Tuning the minimum direct gap of GaP (wurtzite) by strain along [11-20] under uniaxial stress

The strain along [11-20] under uniaxial stress required for GaP (wurtzite) to have a minimum direct gap of 1.26 eV, within a tolerance of 0.01 eV, is found through a series of LDA calculations in CP2K. Calculations are available only at the settings 0, +0.8, +1.6 and +2.4 %.

A first calculation at +1.6 % yields 1.09 eV. To learn which way to move from a value below the target, a second calculation is carried out at +2.4 %. It gives 1.00 eV. A straight line through the last two runs reaches the target at about +0.09 %. The nearest available setting is 0 %, which gives 1.26 eV. The target of 1.26 eV is thereby met within the tolerance, and the search ends after three runs.